This part of the report searches 12 sheets that contain molybdenum for one with an ionisation energy of 7.0 eV, within 0.1 eV, and the ionisation energy of each candidate is calculated in turn with PBE in GPAW. The table below gives the mean nearest-neighbour distance for each candidate, taken from earlier calculations.

| candidate | mean nearest-neighbour distance (Å) |
|---|---|
| CrMoGe2Te6 | 2.62 |
| ReMoS4 | 2.40 |
| CrMoGe2Se6 | 2.45 |
| Mo3Se2S4 | 2.44 |
| Nb2WMoS8 | 2.44 |
| Mo3Te4Se2 | 2.63 |
| MoS3 | 2.20 |
| Mo2TeS3 | 2.46 |
| MoS2 | 2.41 |
| MoBr2O2 | 2.02 |
| Mo3Se4S2 | 2.47 |
| MoSeS | 2.46 |

For sheets that contain molybdenum, earlier results indicate that a larger mean nearest-neighbour distance usually goes together with a lower ionisation energy. This helped in deciding which candidate to try.

I started with Mo3Te4Se2, and its ionisation energy comes out as 5.0 eV.

Since the result is too low, I chose a crystal with a smaller mean nearest-neighbour distance next, namely MoS3 (2.20 Å), and it gives 6.4 eV.

According to a straight line through the last two results, a mean nearest-neighbour distance of about 2.02 Å should meet the target. The closest of the remaining crystals is MoBr2O2, with 2.02 Å, which gives 7.0 eV.

This is close enough to the target of 7.0 eV, so this crystal is the one that was sought, found after three runs.